The question addressed here is which of 10 crystals of space group C2 reaches a minimum direct gap of 6.6 eV, with a tolerance of 0.1 eV. It is answered by calculating the minimum direct gap with GLLB-SC in GPAW, candidate by candidate. Relaxation of the crystal structures had been carried out beforehand with PBEsol. Each candidate is listed below with its previously known mean atomic mass.

| candidate | mean atomic mass (u) |
|---|---|
| Sb4Te3Se3 | 110.68 |
| ZrHf2Si2GeN8 | 49.22 |
| BiSbS3 | 85.38 |
| Si3Ge5Sn2 | 68.48 |
| Zn2Sn2AsP3 | 67.00 |
| Si2SnO6 | 30.10 |
| ZnHgSnSe2S2 | 86.68 |
| BiSbTe3 | 142.71 |
| LiAgP2S6 | 36.91 |
| BiSbSe3 | 113.53 |

In earlier results for crystals of space group C2, those with a higher mean atomic mass have, for the most part, a smaller minimum direct gap. The selection of candidates takes this into account. The initial calculation, for Zn2Sn2AsP3, returns 1.3 eV. Too low. The search turns to Si2SnO6, whose mean atomic mass of 30.10 u is lower, and finds 6.6 eV. This lies within the tolerance around the target of 6.6 eV, so this crystal is the one sought. The search required two runs.